# Matching a target shear modulus within crystals that contain gallium

Among 12 crystals that contain gallium, we look for a shear modulus of 84.68 GPa, within 3.00 GPa, and run SevenNet-0 in SevenNet on one candidate at a time. Previous calculations supply the mean nearest-neighbour distance for each candidate, listed here.

```
candidate	structure	mean nearest-neighbour distance (Å)
Al3GaIn2N6	Cm	1.95
AlGa2AsP2	Cm	2.40
Al2Ga5As6P	R3m	2.46
Al2GaP3	P3m1	2.38
MgZnGa4O8	F-43m	2.00
GaIn3As4	P-43m	2.58
LiGa2AgO4	P3m1	1.91
Ga3In3SbAs5	Pm	2.57
Al2GaN3	P3m1	1.91
Sc2AlGaN4	P4/mmm	2.15
Al5GaAs3P3	P31m	2.41
Al2GaInO6	Pm	1.88
```

The search draws on earlier results for crystals that contain gallium, in which the shear modulus is mostly lower where the mean nearest-neighbour distance is larger. For Al5GaAs3P3, the first candidate, we obtain a shear modulus of 33.64 GPa. The result falls short of the target. We therefore pick Al3GaIn2N6, whose mean nearest-neighbour distance is smaller at 1.95 Å, and obtain 84.19 GPa. It is the crystal the search is after, so no further candidate is checked.